# Screening crystals of space group R3 for a chosen formation energy

Goal: among 11 crystals of space group R3, find one whose formation energy is -2.564 eV/atom within 0.090 eV/atom. Calculations use PBEsol in VASP, one crystal at a time.

Earlier calculations provide the following values of volume per atom for the candidates.

| candidate | volume per atom (Å³) |
|---|---|
| LiAuIr2O6 | 10.7 |
| AlGa2InO6 | 10.1 |
| YSc3O6 | 12.5 |
| AlGaIn2Se6 | 23.1 |
| MgTi2CdO6 | 10.8 |
| LaFeSb2O6 | 14.6 |
| GaIn6P7 | 24.6 |
| Ce2SnPbO6 | 16.2 |
| Y2AlGa3In2O12 | 11.4 |
| LaScIn2O6 | 13.3 |
| Li2CrGeS6 | 17.5 |

For crystals of space group R3, those with a larger volume per atom mostly have a higher formation energy. We use this to choose the next candidate.

We calculate YSc3O6 first and get -3.580 eV/atom.

The value is below the target. We move to a larger volume per atom and try Li2CrGeS6 (17.5 Å³), which gives -0.527 eV/atom.

From the last two results, a straight line gives about 14.2 Å³ for the volume per atom. We take LaFeSb2O6 (14.6 Å³) and get -1.758 eV/atom.

A line through the last two points suggests a volume per atom of roughly 12.7 Å³. Among those left, LaScIn2O6 is closest at 13.3 Å³ and gives -2.590 eV/atom.

The result meets the target of -2.564 eV/atom, so this is our crystal.